# Selection from crystals of four elements by elastic constant C44

This search targets an elastic constant C44 of 16.31 GPa, within 2.00 GPa, among 11 crystals of four elements. Each candidate is calculated separately with SevenNet-0 in SevenNet.

Previous calculations provide the following values of volume per atom for the candidates:

```
candidate   structure  volume per atom (Å³)
In2Co2NiAu       P3m1                  15.2
NbCo3Rh3W       P-4m2                  13.5
Cs2CuAsBr6      Fm-3m                  32.1
GeSn3TeS7         R3m                  24.5
ZrHfNbN3         P3m1                  11.7
Zr2TiSiO8         I-4                  10.6
Ca2VCoO6       P4/mmm                  11.0
KBa4Bi3O       I4/mcm                  39.9
CaHgSO         P6_3mc                  20.5
Cs2BaV4O12     P4/mmm                  20.8
Na2LiAlF6       Fm-3m                  11.3
```

The choice of the next candidate follows a trend seen in earlier results for crystals of four elements: a larger volume per atom mostly accompanies a lower elastic constant C44. For ZrHfNbN3, the first candidate, the elastic constant C44 comes out as 122.11 GPa. Since the value lies above the target, we choose KBa4Bi3O, a crystal with a larger volume per atom (39.9 Å³). It returns 12.12 GPa. This is too low, so a crystal with a smaller volume per atom follows: Cs2CuAsBr6, with 32.1 Å³. It gives 10.71 GPa. Against expectation, the value for Cs2CuAsBr6 moved away from the target, showing that volume per atom is not all that counts. To raise the result, the search moves to a smaller volume per atom with GeSn3TeS7 (24.5 Å³), which gives 15.78 GPa. With the target of 16.31 GPa met, this crystal is the one sought, found after four runs.